**Sifting through crystals that contain ruthenium in pursuit of a given density of states near the Fermi level**

Here the search runs over 10 crystals that contain ruthenium: the aim is a density of states near the Fermi level of 0.265 states/eV per atom, within 0.030 states/eV per atom, and each candidate is calculated on its own with BLYP in Quantum ESPRESSO. The crystal structures had already been relaxed with r2SCAN before these calculations were made.

For every candidate, the mean atomic mass is known in advance:

```
candidate,structure,mean atomic mass (u)
Al4Co2AgRu,I4/mmm,54.34
TiNi3Ru3Mo,P4mm,77.89
RuB2,Pmmn,40.90
Pd5RuGe3,Amm2,94.56
TiIr3Ru3Mo,P4mm,127.96
FeRuBi2O6,Cm,67.09
PdPt2RuSi4,Pm,88.75
Al4Co2RhRu,I4/mmm,53.72
Ta2NbRu4W,P4mm,130.37
TiCo3Ru3Mo,P4mm,77.98
```

Looking at earlier results for crystals that contain ruthenium, a higher mean atomic mass generally comes with a higher density of states near the Fermi level. This trend, limited to crystals that contain ruthenium, shapes the search.

First up is Ta2NbRu4W: its density of states near the Fermi level comes out at 0.942 states/eV per atom. Since the value is above the target, a crystal with a lower mean atomic mass comes next. FeRuBi2O6, whose mean atomic mass is 67.09 u, yields 0.536 states/eV per atom. The last result is too high. Going to a lower mean atomic mass means RuB2, with 40.90 u, and its result is 0.213 states/eV per atom. Joining the last two results with a straight line gives a mean atomic mass of about 45.12 u for the target, and among the remaining crystals Al4Co2RhRu (53.72 u) lies nearest. Its result is 0.282 states/eV per atom. With that result, the search has found its crystal, after four runs.